Finding the biaxial strain in the (001) plane that gives CdTe (zinc blende) a target mean nearest-neighbour distance

At which biaxial strain in the (001) plane does the mean nearest-neighbour distance of CdTe (zinc blende) come to 2.790 Å, within 0.002 Å? To answer this, Stillinger-Weber calculations are run in LAMMPS at several settings. Runs are available only at the following settings: -3, -2, -1 and 0 %.

At 0 %, the first calculation gives 2.805 Å. A result that is too high can be corrected with a known relation, namely that stretching a crystal usually moves its atoms apart. Following it, the search continues at −2 %, which gives 2.787 Å. The runs at −2 % and 0 % bracket the target. A run at −1 %, which lies between them, gives 2.796 Å. The target of 2.790 Å lies between the results for −2 % and −1 %, which are neighbouring settings, but neither result is within the tolerance. The closest is −2 %, with 2.787 Å. A straight line between the two results reaches the target at about −1.7 %.